To find the strain along [0001] under uniaxial stress that brings the volume per atom of Al2GaP3 (P3m1) to 20.62 Å³, within a tolerance of 0.02 Å³, a sequence of rSCAN calculations was run with GPAW. Only the settings 0, +1, +2 and +3 % are accessible to the calculations, which restricts the comparison to these points.

Starting at 0 %, one obtains 20.50 Å³.

The result so far was too low, and since stretching a crystal usually gives it more volume, the next run used +1 %, which gave 20.63 Å³.

This value is within the tolerance of the target, so no further runs were needed, and the search was complete after two runs.